Crystals that contain silicon screened for minimum direct gap

We look for a minimum direct gap of 2.087 eV, within 0.300 eV, among 8 crystals that contain silicon. Each candidate gets its own evGW@r2SCAN calculation in VASP. These calculations start from structures already relaxed with r2SCAN.

The mean atomic mass is known for every candidate. It is given below:

\begin{tabular}{lrr}
\hline
candidate & structure & mean atomic mass (u) \\
\hline
ZnSiO3 & R-3 & 28 \\
Si4SnC5 & P3m1 & 29 \\
Si3Ge & R3m & 39 \\
CrSi2 & P6\_222 & 36 \\
Si4GeC5 & P3m1 & 25 \\
Si3Sn & R3m & 51 \\
MoSi2 & P6\_222 & 51 \\
Si3GeO8 & Pmmm & 24 \\
\hline
\end{tabular}

Earlier work on crystals that contain silicon links mean atomic mass to minimum direct gap. A higher mean atomic mass mostly comes with a smaller minimum direct gap. The choice of candidates follows this.

The search begins with Si3GeO8. The result is 7.831 eV.

This is too high. The next candidate should have a higher mean atomic mass. Si3Sn, at 51 u, gives 1.076 eV.

Since the result is too low, the next choice is Si3Ge, with a lower mean atomic mass of 39 u. The calculation gives 2.005 eV.

Its result lies within the tolerance of the target value, 2.087 eV. This crystal is the one sought.